Among crystals of space group C2/m, a crystal with the wanted maximum zone-centre phonon frequency without LO shift

We search 10 crystals of space group C2/m for a maximum zone-centre phonon frequency without LO shift of 345.0 cm⁻¹, within 10.0 cm⁻¹, and calculate the maximum zone-centre phonon frequency without LO shift for one candidate at a time with CHGNet 0.3.0 in the chgnet package.

From earlier calculations, I already know the bulk modulus of every candidate:

```
candidate  bulk modulus (GPa)
HfTi2NbO8              175.91
Ti2NbVO8               185.23
Na2FeCoF6               41.04
ZrTi2NbO8              168.66
Li2TiCoO4               85.80
Mn4ZnO8                 69.22
Ti2TaNbO8              175.63
Na2CoSnO4               73.76
Na2MnFeF6               44.14
HfV3O8                 215.17
```

The choice follows a trend from earlier results. In crystals of space group C2/m, the maximum zone-centre phonon frequency without LO shift is mostly higher when the bulk modulus is higher.

For the first candidate, Ti2NbVO8, we obtain 740.5 cm⁻¹. Since the last value is too high, the next candidate is Na2MnFeF6, with a lower bulk modulus of 44.14 GPa. We obtain 348.4 cm⁻¹. This matches 345.0 cm⁻¹ within the tolerance, so the search ends here after two runs.